This example searches 11 crystals that contain titanium for a volume per atom of 10.661 Å³, within 0.200 Å³. Using SIESTA 5.4.2 with PW91, we calculate the candidates one by one. The mean atomic mass is already known for every candidate and is listed in the table below.

| candidate | mean atomic mass (u) |
|---|---|
| Ca2TiSiO6 (Fm-3m) | 25.2 |
| TiH2 (fluorite) | 16.6 |
| YTi2AuO6 (Pmn2_1) | 47.8 |
| Sr2TiNbSe6 (P4/mmm) | 79.0 |
| Ba2YTi3O8 (P4/mmm) | 45.4 |
| TiIr (CsCl type) | 120.0 |
| SrTi2PbO6 (Fm-3m) | 48.7 |
| HfTiSi4 (F222) | 56.4 |
| Ti2V (P-6m2) | 48.9 |
| Sr2ZrTiO6 (P4/mmm) | 41.0 |
| TiMoN2 (P-6) | 43.0 |

The choice is guided by earlier results for crystals that contain titanium. In these, a higher mean atomic mass mostly comes with a larger volume per atom.

Our first choice is Ba2YTi3O8, and its volume per atom turns out to be 13.109 Å³.

This is above the target. A lower mean atomic mass should help. Sr2ZrTiO6 has a mean atomic mass of 41.0 u, and its result is 13.466 Å³.

Contrary to the rule of thumb, Sr2ZrTiO6 takes us further from the target. This shows that the mean atomic mass is not the only thing that matters, and we go on. With the value too high, Ca2TiSiO6 is tried next for its lower mean atomic mass of 25.2 u. Result: 10.514 Å³.

This crystal therefore meets the target, and the search stops after three runs.